**Finding the biaxial strain in the (0001) plane that gives Be (hcp) a chosen minimum optical phonon frequency**

This section looks for the biaxial strain in the (0001) plane at which the minimum optical phonon frequency of Be (hcp) comes to 468.83 cm⁻¹ (to within 0.40 cm⁻¹). The calculations use PBEsol in Quantum ESPRESSO. Only the settings -1.6, -0.8, 0, +0.8 and +1.6 % are available for calculation.

We begin at -0.8 %, which gives 475.98 cm⁻¹. Too high, then. Since one run alone does not indicate the direction, we make a second at 0 % and obtain 473.69 cm⁻¹. A straight line through the last two runs reaches the target at about +1.70 %. The nearest available setting is +1.6 %, which gives 468.89 cm⁻¹. Since this is close enough to 468.83 cm⁻¹, the search ends at this point.